### Search among crystals of space group R3m for a target elastic constant C33

Calculations with PBE in SIESTA were run on 10 crystals of space group R3m, one at a time, to find one whose elastic constant C33 reached 102.3 GPa within 9.0 GPa. The table below records the mean nearest-neighbour distance of the candidates, taken from earlier calculations.

```
candidate	mean nearest-neighbour distance (Å)
MgGeN2	1.91
TiSiC2	1.95
GeSnN2	1.99
ZnCuSe2	2.46
NaLiBrCl	2.74
KNbO3	2.08
VNiF	2.19
ScZnInO4	2.08
KNbS3	2.51
ZnCuO2	1.97
```

Guide for the choice: in earlier results for crystals of space group R3m, those with a larger mean nearest-neighbour distance mostly had a lower elastic constant C33.

The search began with MgGeN2. Result: 280.6 GPa. The last result was above the target. Next was KNbS3, chosen for its larger mean nearest-neighbour distance of 2.51 Å, and it gave 64.2 GPa. The last two results, joined by a straight line, placed the target near a mean nearest-neighbour distance of 2.40 Å. The nearest candidate left, ZnCuSe2 at 2.46 Å, was run next and gave 90.0 GPa. Since the value was too low, the next candidate needed a smaller mean nearest-neighbour distance. VNiF, at 2.19 Å, was run and gave 100.4 GPa. That matched the target of 102.3 GPa within the tolerance, and the search among crystals stopped here.